Which of 12 crystals that contain nitrogen has a shear modulus of 166.72 GPa, within 5.00 GPa? To answer this, I calculated the shear modulus of one candidate after another with PET-MAD-S 1.6 in UPET 0.3.1. Each candidate's volume per atom was already available from earlier calculations. I list them here.

| candidate | structure | volume per atom (Å³) |
|---|---|---|
| HfMo2N3 | Cm | 10.723 |
| AlGa3P2N2 | Cmm2 | 15.292 |
| Hf2Nb2C3N | R3m | 11.672 |
| Ga6SbN5 | Cm | 13.617 |
| ZrTi7N4 | Amm2 | 12.772 |
| Ti3VC2N2 | Cm | 9.606 |
| HfTi4CN4 | Imm2 | 10.165 |
| TiAlCN | R3m | 9.304 |
| YSc2AlGaN5 | Cm | 11.173 |
| Ti2VCN2 | I4/mmm | 9.420 |
| Mg3GaN | Pm-3m | 15.468 |
| InTlN2 | P3m1 | 16.535 |

I picked the next candidate using a trend seen in earlier results for crystals that contain nitrogen, where those with a larger volume per atom mostly have a lower shear modulus. The shear modulus of YSc2AlGaN5, the first candidate, is 103.46 GPa. Because this is too low, I picked TiAlCN next, with a smaller volume per atom (9.304 Å³). The calculation yields 199.05 GPa. The last two results, joined by a straight line, point to a volume per atom of about 9.936 Å³. Among those left, HfTi4CN4 is closest, at 10.165 Å³. It yields 156.68 GPa. Linearly, the last two results suggest a volume per atom of roughly 9.961 Å³. The nearest remaining candidate, Ti3VC2N2 (9.606 Å³), gives 168.94 GPa. With this result, the crystal meets the target value 166.72 GPa, and no further candidates were needed.